### Finding the biaxial strain in the (100) plane that gives HfTi3O8 (P2/m) a chosen minimum direct gap

For HfTi3O8 (P2/m), we search for the biaxial strain in the (100) plane that brings the minimum direct gap to 2.44 eV, allowing a deviation of 0.01 eV. All runs use r2SCAN+rVV10 in VASP 6.6.1. Before these calculations, the structures were relaxed with a different method, LDA. Only the following settings are available for runs: -1.5, -1, -0.5 and 0 %.

At −1 %, the starting point, the result is 2.49 eV.

The value is above the target. With only one run we do not yet know the direction, so we try 0 % and obtain 2.44 eV. The value falls within the tolerance, so no further runs are needed. In all, the search took two runs.